Setting the shortest interatomic distance of Ga2O3 (corundum) by pressure

We looked for the pressure that brings the shortest interatomic distance of Ga2O3 (corundum) to 1.938 Å (tolerance 0.001 Å), calculating with PBEsol in the unnamed plane-wave code. Calculations can only be run at the following settings: -2, -1, 0 and 30 GPa.

We started at 0 GPa, which gives 1.931 Å. So far the result is too low, and pressure usually brings the atoms closer together. That points to -1 GPa, which gives 1.934 Å. The last two points, joined by a straight line, meet the target at about -2.3 GPa. We used -2 GPa, the nearest setting, which gives 1.937 Å. This is close enough to 1.938 Å, and the search ends after three runs.